Aim: find the pressure at which HgCdSe2 (P3m1) has a volume per atom of 29.293 Å³, within 0.100 Å³. The runs use MACE-MPA-0 in MACE 0.3.16. Runs can only be done at 0, 1, 2, 3 and 4 GPa. Nothing in between is available.

A first calculation at 0 GPa comes out at 30.690 Å³.

Because pressure lowers the volume per atom, and the current value is too high, 2 GPa is the setting to try next. It gives 29.299 Å³.

That is within the tolerance of the target, so the search stops here after two runs.